The question addressed here is at which shear strain between [0001] and [1-100] the band gap of GaBP2 (R3m) reaches 0.260 eV, within 0.020 eV, and it is answered by optB88-vdW calculations in CP2K 2026.2. Before these calculations were carried out, the crystal structures had been relaxed with a different method, PBEsol. Calculations are available only at 0, +1.8, +3.6 and +5.4 %, so the answer can be given only in terms of these settings.

Starting at +5.4 %, the first run returns 0.163 eV. The opening run used a setting at the limit of the range, and its value turned out to be too low. This left only one side of the range open, so the search moved on to +3.6 %, where the value was 0.265 eV.

This falls within the tolerance around the target of 0.260 eV, so the search closes after two runs. By interpolation between the runs, a value of exactly 0.260 eV corresponds to a setting of about +3.69 %.